### Finding a crystal with a wanted transverse speed of sound among crystals that contain bromine

This part looks for a crystal among 8 crystals that contain bromine whose transverse speed of sound is 2.419 km/s, with a tolerance of 0.050 km/s. Candidates are calculated one after the other with PET-OMAD-S+D3(BJ), using UPET.

The following table shows the mean nearest-neighbour distance of the candidates, which is known from earlier calculations.

```
candidate,structure,mean nearest-neighbour distance (Å)
SrCaAsBr,P4/mmm,2.99
Sr2Ca2AsPBr2,I4/mmm,2.95
CuBr,zinc blende,2.39
Cu2BrCl,P-4m2,2.29
LiBr,wurtzite,2.47
Mg4AsBr3Cl2,P-62m,2.54
LiBr,rock salt,2.65
Cu4BrCl3,P-43m,2.28
```

Previous results for crystals that contain bromine indicate that the transverse speed of sound is mostly higher where the mean nearest-neighbour distance is larger. This relation guided the search.

1. The first candidate is Cu2BrCl, and its transverse speed of sound comes out as 1.352 km/s.
2. The result lies below the target, so LiBr (rock salt) is tried next, as its mean nearest-neighbour distance is larger (2.65 Å). It gives 2.407 km/s.

The result is within the tolerance, which means this crystal is the answer, found after two runs.